At what strain along [11-20] under uniaxial stress does the band gap of MgZnSe2 (P3m1) reach 1.72 eV, to within 0.01 eV? We answer this with calculations using RPBE+D3 in GPAW. We start from structures that had already been relaxed with PBE. Only the settings 0, +0.75, +1.5 and +2.25 % are open to calculation, so the search proceeds over this list alone.

Starting at +1.5 %, we find 1.66 eV.

The value is below the target. Since one run alone does not show the direction, we try 0 % next and obtain 1.72 eV.

This is within the tolerance of the target, so the search ends here.